We want to find the share of Se replaced by S at which CdSe (zinc blende) has a lattice parameter a of 6.053 Å, give or take 0.010 Å. To get there, we run Stillinger-Weber in LAMMPS 22 Jul 2025. Keep in mind that the choices are 0, 25, 50, 75 and 100 %. We can't do a run at any other setting.

At 75 %, the result is 5.889 Å. The value is below the target, but one run doesn't tell us which way to move. At 25 % we get 5.997 Å.

We're getting closer, but we need to go further. At 0 % we get 6.050 Å. That lands inside the tolerance around the target of 6.053 Å, so we stop.